The task is to find the strain along [110] under uniaxial stress that puts the volume per atom of BaTiO3 (cubic perovskite) at 12.98 Å³, with a tolerance of 0.01 Å³. We calculate with SevenNet-l3i5, using SevenNet. The available settings are -2.4, -1.6, -0.8 and 0 %. There are no runs at any other setting.

The first run is at 0 % and gives 13.14 Å³. The value so far is too high. Since stretching a crystal usually gives it more volume, the next setting to try is -0.8 %, on the side that this points to. It gives 13.08 Å³. A linear estimate from the last two runs gives about -2.13 %. The closest available setting is -2.4 %, and it gives 12.98 Å³. That is within the tolerance, so the search stops here.